Which of 8 crystals of space group P3m1 has a maximum zone-centre phonon frequency without LO shift of 382.6 cm⁻¹ within 10.0 cm⁻¹? To answer this, candidates were calculated one after another using PBEsol as implemented in VASP 6.6.1. Earlier calculations provide the mean nearest-neighbour distance for every candidate. These values are collected in the following table.

| candidate | mean nearest-neighbour distance (Å) |
|---|---|
| Ni2SeS | 2.18 |
| Al2Ga3InP6 | 2.37 |
| Zn2CdS3 | 2.35 |
| TiNbSi | 2.53 |
| Ti2NbCN2 | 2.13 |
| ScAlIn2N4 | 2.04 |
| Cd5Hg3SeS7 | 2.54 |
| Zn5CdSe6 | 2.46 |

Earlier results for crystals of space group P3m1 show that those with a larger mean nearest-neighbour distance mostly have a lower maximum zone-centre phonon frequency without LO shift, and this trend was used to guide the choice of candidates. We began with Cd5Hg3SeS7, obtaining a maximum zone-centre phonon frequency without LO shift of 291.6 cm⁻¹. The value lies below the target. The next candidate, Zn5CdSe6, has a smaller mean nearest-neighbour distance of 2.46 Å and yields 241.6 cm⁻¹. The result for Zn5CdSe6 moved away from the target, contrary to the rule of thumb, so the mean nearest-neighbour distance is evidently not the only factor. Since the result is too low, a candidate with a smaller mean nearest-neighbour distance was selected, namely Zn2CdS3 (2.35 Å), which gives 338.6 cm⁻¹. Being below the target, this result points to a smaller mean nearest-neighbour distance. Ni2SeS, with 2.18 Å, was therefore calculated next and gives 378.0 cm⁻¹. This is the crystal sought, identified after four runs.